I am searching for the strain along [100] under uniaxial stress that brings the mean nearest-neighbour distance of Ga2In2SbP3 (Amm2) to 2.4826 Å, within 0.0007 Å. Each run is a PBE calculation in Quantum ESPRESSO 7.5. My runs have to be done at one of -2.4, -1.6, -0.8 and 0 %.

Run 1 at 0 %: 2.4969 Å. So far the result is too high. I know that stretching a crystal usually moves its atoms apart, so the next setting to try was -0.8 %. It gave 2.4920 Å. A straight line through the last two runs reaches the target at about -2.33 %. The nearest setting available is -2.4 %, which gives 2.4827 Å. This is within tolerance, so the search ends after three runs.